# ScInN2 (R3m): biaxial strain in the (0001) plane required for a given Poisson's ratio

We seek the biaxial strain in the (0001) plane that brings the Poisson's ratio of ScInN2 (R3m) to 0.354, within 0.002, using PBEsol calculations in Quantum ESPRESSO 7.5. Restriction: the setting is limited to -1.6, -0.8, 0, +0.8 and +1.6 %.

Starting at -0.8 %: 0.362.

Above the target, with no direction known from a single run. Run 2, at +0.8 %: 0.346.

By a straight line through the last two points, the target lies at about 0.00 %. Next run at 0 %, the nearest possible setting, gives 0.354.

The result lies within the tolerance around the target 0.354. The search stops after three runs.